A target minimum optical phonon frequency among crystals of space group R-3m that contain chlorine

Among 12 crystals of space group R-3m that contain chlorine, which one reaches a minimum optical phonon frequency of 67.2 cm⁻¹ within 5.0 cm⁻¹? The minimum optical phonon frequency is calculated for a single candidate at a time, using rev-vdW-DF2 in VASP.

The table below gives the volume per atom for each candidate, as obtained in earlier calculations.

```
candidate	volume per atom (Å³)
La2GeCl2	30.35
MgCl2	22.15
FeCl2	20.40
SnPbCl4	30.03
NiCl2	19.48
Zn3CdCl8	22.14
CdCl2	25.04
ZnCl2	21.23
HgCl2	25.87
CaCl2	27.30
CoCl2	19.94
MnCl2	22.43
```

Earlier results for crystals of space group R-3m that contain chlorine show that those with a larger volume per atom mostly have a lower minimum optical phonon frequency, and we use this to guide the choice. Our first choice is FeCl2. Its minimum optical phonon frequency is 148.0 cm⁻¹. Too high, so we move to a larger volume per atom and try HgCl2 (25.87 Å³). Its result is 66.4 cm⁻¹. This crystal meets the target of 67.2 cm⁻¹ within the tolerance, which ends the search after two runs.